**Picking a crystal with a given substitution energy from point defects in crystals that contain hafnium**

We are looking for a crystal among 11 point defects in crystals that contain hafnium with a substitution energy of 5.3 eV, give or take 0.3 eV. Each candidate is calculated in turn with r2SCAN+D3(BJ)-ATM in the unnamed plane-wave code.

Here is the distance to the site's neighbours of each candidate, taken from earlier calculations.

| candidate | crystal structure | defect | mean distance to neighbours (Å) |
|---|---|---|---|
| ZrHf3Se3S5 | Cm | V-doped, cell of 24 atoms | 2.49 |
| HfW2O8 | P-3m1 | Ta-doped, cell of 33 atoms | 1.85 |
| Hf3Te2S4 | P3m1 | Ta-doped, cell of 36 atoms | 2.51 |
| Hf3TiO8 | P-43m | Sb-doped, cell of 48 atoms | 2.01 |
| ZrHf2S6 | P-3m1 | Cl-doped, cell of 36 atoms | 2.68 |
| HfO2 | P4_2/nmc | W-doped, cell of 48 atoms | 2.02 |
| Hf4InN3 | P6_3/mmc | C-doped, cell of 48 atoms | 2.23 |
| Hf5Te4 | I4/m | P-doped, cell of 27 atoms | 2.68 |
| HfS3 | P2_1/m | Zr-doped, cell of 48 atoms | 2.64 |
| Hf4CN2 | I-4m2 | Sn-doped, cell of 35 atoms | 2.45 |
| ZrHf2TiO8 | P-42m | Ta-doped, cell of 48 atoms | 2.18 |

In earlier results for point defects in crystals that contain hafnium, the crystals with a lower substitution energy were mostly the ones with a larger distance to the site's neighbours, so we use the distance to the site's neighbours to guide the search.

We start with V-doped ZrHf3Se3S5, which gives 2.9 eV. Too low, so the next candidate should have a smaller distance to the site's neighbours. We take Ta-doped ZrHf2TiO8 (2.18 Å) and get 3.1 eV. Since that falls short, we go for a smaller distance to the site's neighbours. Sb-doped Hf3TiO8, with a distance to the site's neighbours of 2.01 Å, gives 7.3 eV. A straight line through the last two results puts the target at a distance to the site's neighbours of about 2.09 Å. Of the candidates left, W-doped HfO2 comes nearest (2.02 Å), and it gives 6.3 eV. The search ends here. From the numbers so far and the rule guiding the search, the crystal we want needs a distance to the site's neighbours somewhere between 2.02 Å and 2.18 Å. None of the candidates still untested falls in that range, so we are stopping. The best we saw was W-doped HfO2, with 6.3 eV.